Finding a crystal with a chosen minimum direct gap among crystals that contain phosphorus

Which of 9 crystals that contain phosphorus has a minimum direct gap of 0.624 eV, within 0.060 eV? To find out, the minimum direct gap was calculated for one candidate after another with PBE in Elk. The geometries come from an earlier relaxation with r2SCAN.

The mean atomic mass was already available for all the candidates and is listed below.

\begin{tabular}{lrr}
\hline
candidate & structure & mean atomic mass (u) \\
\hline
AlIn2P3 & Imm2 & 58 \\
GaP & wurtzite & 50 \\
CaCdPF & P4/nmm & 51 \\
BP & wurtzite & 21 \\
AlIn3P4 & P-43m & 62 \\
BP & zinc blende & 21 \\
BaCdPF & P4/nmm & 75 \\
AlP & wurtzite & 29 \\
InP & wurtzite & 73 \\
\hline
\end{tabular}

Earlier results for crystals that contain phosphorus show that those with a higher mean atomic mass mostly have a smaller minimum direct gap, and this was used to guide the choice of candidates.

For the first candidate, BP (wurtzite), the minimum direct gap is 2.749 eV.

Since the result is too high, I moved to InP, whose mean atomic mass is higher at 73 u, and this gives 0.645 eV.

As this falls within the tolerance, this crystal is the one sought, and no further crystals were examined.